The question here was which of the 12 films with (111) faces reaches a surface energy of 1.857 J/m² to within 0.080 J/m². I used PBE in VASP 6.6.1 and calculated the candidates one after the other. The following table shows the mean nearest-neighbour distance of the candidates, as known from earlier calculations.

\begin{tabular}{lrrr}
\hline
candidate & crystal structure & film & mean nearest-neighbour distance (Å) \\
\hline
Al3Ag(111) & Cu3Au type & 18.8 Å & 2.8735 \\
Au(111) & fcc & 21.6 Å & 2.9366 \\
Cs2TaCl6(111) & Fm-3m & 18.4 Å & 2.7114 \\
Cu3Pt(111) & Cu3Au type & 10.8 Å & 2.6121 \\
CdAu3(111) & Cu3Au type & 4.9 Å & 2.9495 \\
FeNi3(111) & Cu3Au type & 8.2 Å & 2.4514 \\
NiSi2(111) & fluorite & 15.7 Å & 2.3393 \\
Fe(111) & bcc & 10.6 Å & 2.3994 \\
Ni(111) & fcc & 4.1 Å & 2.4429 \\
K2PtBr6(111) & Fm-3m & 18.3 Å & 2.7483 \\
K(111) & bcc & 12.1 Å & 4.4596 \\
Ir2P(111) & antifluorite & 6.5 Å & 2.3799 \\
\hline
\end{tabular}

My choice was guided by a trend in earlier results for films with (111) faces: those with a larger mean nearest-neighbour distance mostly have a lower surface energy.

The first candidate I calculated was CdAu3(111), and its surface energy came out as 0.594 J/m². The value was too low. I therefore picked Ir2P(111), with a smaller mean nearest-neighbour distance of 2.3799 Å, and got 1.831 J/m². This crystal matches the target of 1.857 J/m² within the tolerance, which ended my search.